# Step by step: reaching a chosen volume per atom in LaSc3B4O12 (R32) by changing the strain along [1-100] under uniaxial stress

Our question is simple to state: what strain along [1-100] under uniaxial stress brings the volume per atom of LaSc3B4O12 (R32) to 11.007 Å³, to within 0.004 Å³? Calculations with PBEsol in Quantum ESPRESSO 7.5 will tell us. Runs are available at -3, -2, -1 and 0 % and at no other settings.

We start at -3 % and get 10.944 Å³. Our current value is too low. Because stretching a crystal usually gives it more volume, the next run uses -2 %, and the result is 10.978 Å³.

Drawing a straight line through the last two results, we expect the target near -1.1 %. We run at -1 %, the closest setting we can use, and get 11.009 Å³. We are now close enough to the target of 11.007 Å³, and the search is complete after three runs.

The runs described so far are summarised below, in the order in which they were done.

```
strain (%)  volume per atom (Å³)
-3                        10.944
-2                        10.978
-1                        11.009
```